At which biaxial strain in the (001) plane the mean nearest-neighbour distance of RuTe2 (Pa-3) comes to 2.6695 Å, within 0.0006 Å, is settled here by calculations with PET-OMat-S in UPET. Only the settings 0, +1, +2 and +3 % were available for the runs.

At +2 %, the first run yields 2.6774 Å. It is known that stretching a crystal usually moves its atoms apart. With the present value too high, the next run therefore uses 0 %, which yields 2.6692 Å. This is within the tolerance, so the search ends here.